Biaxial strain in the (001) plane needed for a given density in Fe5B2P (I4/mcm)

We search for the biaxial strain in the (001) plane that brings the density of Fe5B2P (I4/mcm) to 7.16 g/cm³. The tolerance is 0.01 g/cm³. All runs use PBEsol in GPAW 26.7.0. The runs are limited to 0, +1.5, +3 and +4.5 %.

At 0 %, the first run yields 7.43 g/cm³. The current value is too high. The next setting follows from physics, because stretching a crystal usually lowers its density. We choose +1.5 %. It yields 7.33 g/cm³. A straight line through the two latest points suggests +4.1 %. Running at +4.5 %, as close as the settings allow, gives 7.16 g/cm³. This result meets the target. The search stops after three runs.